Finding the pressure at which Zr2SiGeO8 (Pmm2) reaches a target lattice parameter b

Calculations with SevenNet-l3i5+D3(BJ) in SevenNet were used to determine the pressure at which Zr2SiGeO8 (Pmm2) attains a lattice parameter b of 3.5376 Å, within 0.0010 Å. Only the settings 0, 0.5, 1 and 2 GPa are accessible in the present set of runs.

The first run, at 0 GPa, gives 3.5533 Å.

At this stage the result was too high. It is known that pressure usually shortens the lattice parameters, so 0.5 GPa was chosen next, giving 3.5455 Å.

Linear estimation from the last two results places the target near 1.01 GPa, so we ran 1 GPa, which yields 3.5377 Å.

The result agrees with the target of 3.5376 Å within the tolerance, so the search stopped here.